# Crystals that contain barium: screening by shear modulus

Calculations with PBEsol in the unnamed plane-wave code are made, one candidate after another, to find which of 10 crystals that contain barium reaches a shear modulus of 83.6 GPa within 3.0 GPa.

The formation energy of each candidate, known from earlier calculations, is listed in the table below.

```
candidate,structure,formation energy (eV/atom)
Ba2HfNbO6,P4/mmm,-3.174
BaPbO2,R-3m,-1.493
Ba2MnCrO6,P4/mmm,-2.333
Ba2TiPbO6,Fm-3m,-2.493
Ba2SnAs2,Cmc2_1,-0.923
BaS,rock salt,-2.160
Ba2TiSnO6,Amm2,-2.765
BaZnPdSb2,P4/nmm,-0.707
Ba2MgS3,P-3m1,-1.831
Ba5Ta2Nb2O15,P-3m1,-3.076
```

Among crystals that contain barium, a higher formation energy has generally gone together with a lower shear modulus in earlier results, and the search makes use of this.

1. The search begins with Ba2HfNbO6. Its shear modulus is calculated to be 99.3 GPa.
2. The value lies above the target. The search therefore turns to Ba2TiSnO6, whose formation energy of -2.765 eV/atom is higher, and obtains 87.9 GPa.
3. Drawing a straight line through the last two points, one expects the target at a formation energy of roughly -2.611 eV/atom. Ba2TiPbO6, with -2.493 eV/atom, lies nearest to this and yields 85.3 GPa.

The search thus ends with this crystal, whose value matches the target of 83.6 GPa within the tolerance.